Among 11 crystals that contain nickel, one with a density of 10.1 g/cm³ ± 0.2 g/cm³ is to be found. PET-OMat-S calculations in UPET 0.3.1 are made for one candidate at a time. For each candidate, the mean atomic mass is known beforehand. These values are listed here.

| candidate | structure | mean atomic mass (u) |
|---|---|---|
| Al6Ni2PtRh3 | P4mm | 65.26 |
| Al4Fe2CoNi | P4/mmm | 42.16 |
| Co2NiRh | Pmm2 | 69.87 |
| Ni2RuSi3 | P-4m2 | 50.45 |
| NiPt2 | fluorite | 149.62 |
| Fe3CoNiPd | Cm | 65.26 |
| Co5NiCu2 | P2/m | 60.06 |
| Fe2Ni3Ru3 | Pmmm | 73.87 |
| Ga2Ni6P | P-62m | 58.06 |
| Fe2Ni9Pt | P-3m1 | 69.58 |
| Co3NiRu | R3m | 67.31 |

Among crystals that contain nickel, a higher mean atomic mass has mostly been found together with a higher density in earlier results. The choice of the next candidate was guided by this.

A first calculation for Co2NiRh yields 9.8 g/cm³.

Since the value is too low, a higher mean atomic mass is looked for. Fe2Ni3Ru3 (73.87 u) is chosen and gives 10.1 g/cm³.

With this, the sought crystal is found, and no further candidates were calculated.